For ZrHf3N2 (Amm2), we vary the pressure until the lattice parameter c matches 7.43 Å within 0.01 Å. All runs use AM05 in SIESTA. The available settings are limited to 0, 5, 10, 15 and 20 GPa.

A first run at 0 GPa gives a value of 7.55 Å. We know that pressure usually shortens the lattice parameters. As the present value is too high, the search continues with 5 GPa and obtains 7.49 Å. A straight line through the last two runs reaches the target at about 10.0 GPa. The nearest available setting is 10 GPa, which gives 7.43 Å. This satisfies the tolerance, and the search concludes.

The following table collects every run from this section, in the order of execution.

\begin{tabular}{lr}
\hline
pressure (GPa) & c (Å) \\
\hline
0 & 7.55 \\
5 & 7.49 \\
10 & 7.43 \\
\hline
\end{tabular}